Which crystal, of 15 crystals of space group P6_3/mmc, reaches a maximum atomic spin moment of 3.28 μB, within 0.30 μB? Candidates are calculated singly with PBE+U in VASP.

Known values of the volume per atom, from earlier calculations:

| candidate | volume per atom (Å³) |
|---|---|
| CaEu2Al3Si3 | 23.3 |
| CrAlCd4O7 | 13.9 |
| EuAl9Pt | 18.9 |
| Cs3Zn2CoF9 | 16.5 |
| MnZn4InO7 | 12.4 |
| BaSrCr2O6 | 12.8 |
| Eu3Al2GaSi3 | 23.7 |
| Rb3Mn2NiF9 | 15.9 |
| EuNi9As5 | 14.7 |
| RbK2Ni3F9 | 14.2 |
| Sr3VIr2O9 | 12.8 |
| EuNiAs | 21.2 |
| EuCu9Ag2 | 14.9 |
| CrGaHg4O7 | 14.8 |
| Ba3CaV2O9 | 14.6 |

For crystals of space group P6_3/mmc, earlier results link a larger volume per atom to a larger maximum atomic spin moment in most cases, which helps pick the next candidate.

1. EuAl9Pt comes first. Its maximum atomic spin moment is 6.74 μB.
2. The result exceeds the target, so a crystal with a smaller volume per atom follows. CrAlCd4O7, with 13.9 Å³, gives 3.09 μB.

This is the crystal that was looked for, so the search ends.